We want to find the share of Ge replaced by C at which Si3Ge4Sn (Cm) has a lattice parameter c of 6.67 Å, allowing 0.01 Å either way. Each run is a calculation with PET-OMAD-S in UPET. Runs are available at 0, 6.25, 12.5 and 25 % and at no other settings.

A first calculation at 0 % yields 6.93 Å. The value from the first run, made at the end of the range, is too high. The remaining settings all lie on one side, so 12.5 % comes next. It yields 6.79 Å. From a linear estimate through the last two runs we get about 23.2 %, so we run at the nearest available setting, 25 %. It gives 6.67 Å. That result is close enough to 6.67 Å, and we can stop.